Screening of crystals of four elements for a given band gap

The search covers 11 crystals of four elements. Band gap is calculated successively with HSE06+D3 in VASP 6.6.1 until a value within 0.100 eV of 0.782 eV is found. Earlier calculations give the following volume per atom for each candidate.

| candidate | structure | volume per atom (Å³) |
|---|---|---|
| TiN2O6F2 | P-3m1 | 11.03 |
| H4SeCN2 | Pmc2_1 | 12.01 |
| BiSbTe2Se | P2/m | 31.54 |
| Bi6Te3Se4S2 | Cm | 30.39 |
| Mg2Ga2Te2S3 | P-3m1 | 23.88 |
| H4C9N2O | C2/m | 9.86 |
| Bi2TeSeS | C2/m | 29.92 |
| Mg2Al2Te2S3 | P-3m1 | 23.94 |
| SbAs3Te4Se2 | Pm | 27.17 |
| Sc2Sb2Te3Se3 | Pm | 28.43 |
| H4SeCN2 | Pnma | 12.19 |

The choice of the next candidate follows a trend seen in earlier results for crystals of four elements: a larger volume per atom mostly comes with a smaller band gap.

First calculated: H4SeCN2 (Pnma), with a band gap of 4.229 eV. The result exceeds the target. The next choice, BiSbTe2Se, has a larger volume per atom of 31.54 Å³ and gives 0.455 eV. A straight line through the last two results puts the target at a volume per atom of about 29.86 Å³. Of the candidates left, Bi2TeSeS comes nearest, at 29.92 Å³, and it gives 0.828 eV. This crystal is the one that was looked for.